Selecting crystals that contain gallium by their band gap: a worked example

This search goes through 12 crystals that contain gallium to find one with a band gap of 0.268 eV, within 0.040 eV. Candidates are calculated one by one with LDA, using GPAW with local orbitals.

Below, the candidates are listed together with their mean atomic mass, which is known beforehand.

| candidate | structure | mean atomic mass (u) |
|---|---|---|
| GaInSb2 | R3m | 107.02 |
| AlGa5Sb6 | Pm | 92.18 |
| GaInSb2 | Pmn2_1 | 107.02 |
| GaInSb2 | Cm | 107.02 |
| GaAl3As4 | Cm | 56.29 |
| AlGa3Sb4 | Pmm2 | 90.40 |
| GaAlSb2 | Cm | 85.06 |
| AlGa3Sb4 | Amm2 | 90.40 |
| AlGa2In3Sb6 | Pm | 103.45 |
| ZnAlGaS4 | I-4 | 41.48 |
| GaInS3 | Cm | 56.14 |
| AlGa3In2Sb6 | Pm | 99.70 |

Among crystals that contain gallium, a higher mean atomic mass mostly goes with a smaller band gap, as earlier results show. We use this to choose among the candidates.

1. The first candidate is AlGa3In2Sb6. Its band gap comes out as 0.000 eV.
2. The result is below the target. The next choice is a crystal with a lower mean atomic mass: AlGa5Sb6, at 92.18 u. It gives 0.246 eV.

The result lies within the tolerance around the target, which makes this crystal the answer to the search.